For KLiTa2O6 (Pmm2), the strain along [010] under uniaxial stress giving a volume per atom of 13.059 Å³, within 0.010 Å³, is located through PBE calculations in VASP. Only the following settings are available for runs: -1.6, -0.8, 0, +0.8 and +1.6 %.

At +0.8 %, the result is 12.999 Å³.

The value is too low. Since stretching a crystal usually gives it more volume, the next run uses +1.6 %, which gives 13.057 Å³.

This meets the target: +1.6 % gives 13.057 Å³, after two runs.